In this example we ask at which thickness of a film with (10-10) faces the electron affinity of ZnTe (wurtzite) reaches 3.711 eV, within 0.030 eV. We answer the question with calculations using WC in GPAW. All structures had been relaxed beforehand, using PBE. It should be kept in mind that runs are possible at 3.8, 7.5, 11.3 and 15.1 Å and at no other settings.

We begin at 15.1 Å and obtain 3.813 eV. Since the first run sat at the edge of the available settings and its value was too high, the remaining settings all lie on one side. Of these, 7.5 Å is tried next and gives 3.569 eV. The target lies between the results at 7.5 Å and 15.1 Å, so we next try 11.3 Å, which lies between them. It gives 3.708 eV. This is within the tolerance of the target, so the search ends here after three runs.